Calculations with PBEsol, run in Quantum ESPRESSO, were set up to find the strain along [0001] under uniaxial stress at which the Poisson's ratio of BeO (wurtzite) reached 0.2314, give or take 0.0008. Only a fixed set of settings was available for the simulations: -3.6, -2.4, -1.2 and 0 %.

A first calculation at 0 % yielded 0.2150. An extreme setting opened the search and produced a value below the target. The next step therefore went the only way left, to -2.4 %, where the result was 0.2260.

The last two runs, joined by a straight line, pointed to roughly -3.6 %. At -3.6 %, the closest setting on offer, the result was 0.2317. That was close enough to 0.2314, and the search ended after three runs.